# Searching crystals of two elements for a target minimum direct gap

We search 11 crystals of two elements for a minimum direct gap of 8.2 eV, with a tolerance of 0.2 eV. Candidates are calculated one by one using RPBE in Quantum ESPRESSO. Earlier calculations give the mean nearest-neighbour distance for every candidate. These values are collected in the following table.

```
candidate    structure  mean nearest-neighbour distance (Å)
ZnS             P6_3mc                                 2.38
AlSb       zinc blende                                 2.71
GaN           wurtzite                                 1.98
ZnO        zinc blende                                 2.03
ZnO           wurtzite                                 2.03
SiC        zinc blende                                 1.90
ZnO          rock salt                                 2.19
SiGe       zinc blende                                 2.44
AlN           wurtzite                                 1.91
SiSn       zinc blende                                 2.65
BN            wurtzite                                 1.57
```

Earlier results for crystals of two elements show that those with a larger mean nearest-neighbour distance mostly have a smaller minimum direct gap. This guides the choice of the next candidate. We start with GaN and obtain a minimum direct gap of 1.7 eV. The value is too low. BN, with a smaller mean nearest-neighbour distance of 1.57 Å, comes next and gives 8.3 eV. The result matches the target of 8.2 eV, so this is the crystal sought. The search ends after two runs.